We had 10 crystals that contain tantalum and wanted one with a formation energy of −2.3279 eV/atom, give or take 0.0700 eV/atom. Each candidate took its own PBEsol calculation in Quantum ESPRESSO, one after the other.

We already had the mean atomic mass for each candidate, as the table below shows.

| candidate | structure | mean atomic mass (u) |
|---|---|---|
| TaNbCo6 | Fm-3m | 78.43 |
| ZrTaNb5N7 | Cm | 59.63 |
| TaPb2AsO6 | Pmm2 | 76.63 |
| KTa3O8 | Pmmn | 59.16 |
| Ba3TaRhO7 | I4mm | 67.32 |
| Ti2TaVO8 | Pmm2 | 37.97 |
| Na2TaNbO6 | C2 | 41.58 |
| Ta2Nb3P5 | P-6m2 | 79.55 |
| K3TaO8 | I-42m | 35.52 |
| Ta3Nb3Co2S12 | P321 | 66.21 |

Earlier work on crystals that contain tantalum had shown that a higher mean atomic mass mostly meant a higher formation energy, so we chose accordingly. We started with Ti2TaVO8, which gave −2.8121 eV/atom. Since the result was below the target, we moved to a higher mean atomic mass and took KTa3O8 (59.16 u), which gave −2.8119 eV/atom. With the result below the target, we chose Ba3TaRhO7, which had a higher mean atomic mass at 67.32 u, and got −2.5296 eV/atom. The linear estimate from the last two results gave a mean atomic mass of about 73.15 u for the target. Nearest among the rest was TaPb2AsO6, at 76.63 u, with a result of −1.7194 eV/atom. We stopped the search without a match. Going by the rule that guided it and what we had already computed, the mean atomic mass had to land between 67.32 u and 76.63 u to reach −2.3279 eV/atom. No candidate we hadn't tried yet sat in that window. Of everything we ran, Ba3TaRhO7 came closest, with −2.5296 eV/atom.